Finding a desired maximum atomic spin moment among crystals that contain selenium

Target: a maximum atomic spin moment of 0.16 μB, within 0.04 μB. Candidates: 9 crystals that contain selenium. Method: optB88-vdW in VASP, one candidate per run. Structural relaxation was done separately, with PBE+D3(BJ). The table lists the density of states near the Fermi level of each candidate, taken from earlier calculations.

```
candidate  structure  DOS within 0.2 eV of the Fermi level (states/eV per atom)
VBiSe4         P-6m2                                                        0.6
VSbSe4         P-6m2                                                        0.4
VReSeS3         P3m1                                                        0.7
VSnSe2S2        P3m1                                                        0.4
VPtSe4          C2/m                                                        0.4
Re2TeSe3        P3m1                                                        0.8
VMoSeS3         P3m1                                                        0.3
VSe2       CdI2 type                                                        0.8
ReWSeS3         P3m1                                                        0.5
```

In earlier results for crystals that contain selenium, a smaller maximum atomic spin moment mostly comes with a higher density of states near the Fermi level. Candidates are chosen with this in mind.

First, VReSeS3: the maximum atomic spin moment is 0.53 μB.

This is too high, so a crystal with a higher density of states near the Fermi level is next: Re2TeSe3, with 0.8 states/eV per atom. It gives 0.17 μB.

This crystal matches the target of 0.16 μB. No further candidates are needed.